I wanted to find the biaxial strain in the (001) plane at which the in-plane stress of In5Au3Sn3Sb (Amm2) reaches -0.8 GPa, within 0.1 GPa, using MACE-MPA-0 calculations in MACE 0.3.16. In this setup, runs are possible only at -1.5, -0.75, +0.75 and +1.5 %.

Starting point: +0.75 %, result 0.4 GPa.

The last value was too high. Because more stretching needs more tensile stress, I chose -1.5 % for the next run, and it gave -0.8 GPa.

The result lies within the tolerance of the target, so no further runs are needed.